### Worked exercise: searching crystals of space group P-3m1 that contain palladium for a given density of states near the Fermi level

Problem: among 13 crystals of space group P-3m1 that contain palladium, find one with a density of states near the Fermi level within 0.05 states/eV per atom of 0.27 states/eV per atom. Method: r2SCAN, in VASP, calculating one candidate after another. We start from known values. The volume per atom of each candidate has been calculated before, and the table shows the results.

| candidate | volume per atom (Å³) |
|---|---|
| PdIr5 | 14.38 |
| PdPtS2 | 16.55 |
| Al3Pd2 | 15.89 |
| NiPd | 13.05 |
| FePdTe2 | 21.53 |
| CoPdSn2 | 18.38 |
| PdRh5 | 13.96 |
| InPd | 19.64 |
| In3Pd2 | 20.04 |
| PdPt | 15.23 |
| Co5Pd | 11.65 |
| CuAuPd2Sn2 | 17.19 |
| PdPtTe2 | 21.86 |

Since earlier results for crystals of space group P-3m1 that contain palladium show the density of states near the Fermi level mostly falling as the volume per atom rises, we choose candidates with this in mind.

For the first candidate, PdIr5, we obtain a density of states near the Fermi level of 0.99 states/eV per atom. This is too high, so we turn to a crystal with a larger volume per atom: InPd, with 19.64 Å³. It gives 0.39 states/eV per atom. Drawing a straight line through the last two points, we expect the target near a volume per atom of 20.69 Å³. The closest remaining candidate is In3Pd2, at 20.04 Å³, which yields 0.27 states/eV per atom. That matches the target of 0.27 states/eV per atom, and the search is complete.